### Finding the biaxial strain in the (001) plane that gives ZrHfO4 (Pc) a chosen band gap

In this example, the question is at which biaxial strain in the (001) plane the band gap of ZrHfO4 (Pc) reaches 3.991 eV, within 0.001 eV. To answer it, we run calculations with LDA in VASP. As a preparation step, all crystal structures were relaxed with PBEsol. Before you choose, check which settings are available. The calculations exist only for -2.4, -1.6, -0.8 and 0 %.

As a first run, we take 0 %. This gives 3.870 eV. With the first run at the end of the range and its value too low, the settings on one side are all that is left. The run with -0.8 % gives 3.931 eV. A straight line through the last two runs reaches the target at about -1.59 %. The nearest available setting is -1.6 %, which gives 3.989 eV. We are moving the right way but have not arrived. A run further on, at -2.4 %, gives 3.991 eV. This result is close enough to the target of 3.991 eV, and the search stops here after four runs.